Using the unnamed code at the r2SCAN+D3(BJ) level, we search for the strain along [1-100] under uniaxial stress at which Sb2Te3 (R-3m) attains a uniaxial stress of −0.5 GPa, to within 0.1 GPa. The settings considered here are limited to -1.6, -0.8, +0.8 and +1.6 %.

A first run is performed at +1.6 % and gives 0.9 GPa. The result to date is too high. It is established that more stretching needs more tensile stress, so the search continues with +0.8 %, for which a value of 0.5 GPa is obtained.

Moving further in the same direction, to −0.8 %, is required, as the last step did not go far enough. The result is −0.5 GPa. Agreement with −0.5 GPa is thus achieved within the tolerance, concluding the search after three runs.